For Al4SbAs3 (P-43m), the aim is a density of 5.15 g/cm³, within 0.07 g/cm³. The share of Al replaced by Ga is varied, and each setting is calculated with PET-OMat-S in UPET. The accessible settings are limited to 0, 25, 50, 75 and 100 %.

Starting at 50 %, the calculation returns 4.44 g/cm³. The target lies above this value. A second run at 100 % is needed to see which way the value moves. It returns 5.12 g/cm³. This result is within the tolerance. No further run is needed.